This section follows a search for the biaxial strain in the (001) plane that gives ZrN (rock salt) a mean nearest-neighbour distance of 2.28 Å, within 0.01 Å, the mean nearest-neighbour distance being calculated with PBE in VASP. Only the settings -2.25, -1.5, -0.75 and 0 % are open to calculation, which means that the value in question has to be located within this fixed set.

A first calculation at 0 % yields 2.30 Å. It is known that stretching a crystal usually moves its atoms apart. With the current value too high, this fixes the side on which the search must continue, and the run with -0.75 % returned 2.28 Å. That is close enough to 2.28 Å, so no further run is needed.